## The substitution energy of cadmium-doped crystals that contain oxygen and a search for a set value

The task is to find, among 13 cadmium-doped crystals that contain oxygen, a crystal whose substitution energy is 3.836 eV within 0.300 eV. Each candidate is calculated in turn with SevenNet-l3i5, using SevenNet.

The change in volume per atom of every candidate is already known from earlier calculations. The table lists these values.

| candidate | crystal structure | defect | change in volume (%) |
|---|---|---|---|
| Al2GaInO6 | R3 | Cd-doped, cell of 40 atoms | 2.0 |
| NaScO2 | R-3m | Cd-doped, +4.5% biaxial strain in the (0001) plane, cell of 28 atoms | 0.9 |
| NaLiN2O6 | R-3 | Cd-doped, cell of 40 atoms | 2.0 |
| MgZnGe2O6 | R3 | Cd-doped, cell of 40 atoms | 2.4 |
| Al4Bi2O9 | Pbam | Cd-doped, cell of 30 atoms | 6.7 |
| ZnGeO3 | Pnma | Cd-doped, cell of 40 atoms | 1.6 |
| GaBO3 | R-3c | Cd-doped, cell of 40 atoms | 4.5 |
| ScInSi2O7 | C2 | Cd-doped, cell of 44 atoms | 1.0 |
| ZnAg2SiO4 | Pc | Cd-doped, cell of 32 atoms | 2.1 |
| LaYAlGaO6 | R3 | Cd-doped, cell of 40 atoms | 5.3 |
| Cu4O3 | I4_1/amd | Cd-doped, cell of 28 atoms | 3.5 |
| GaNO4 | I-4 | Cd-doped, cell of 24 atoms | 1.7 |
| AlInO2 | P6_3/mmc | Cd-doped, cell of 32 atoms | -0.3 |

Earlier results hold a useful trend for cadmium-doped crystals that contain oxygen. Their substitution energies mostly rise with their changes in volume per atom, so a larger change in volume per atom points to a higher substitution energy, and this guides the choice.

First comes Cd-doped Al2GaInO6, whose substitution energy is 3.211 eV.

Too low, so we move to a larger change in volume per atom. For Cd-doped MgZnGe2O6, with 2.4 %, the result is 3.904 eV.

Its value matches the target of 3.836 eV within the tolerance, so this is the crystal we were looking for.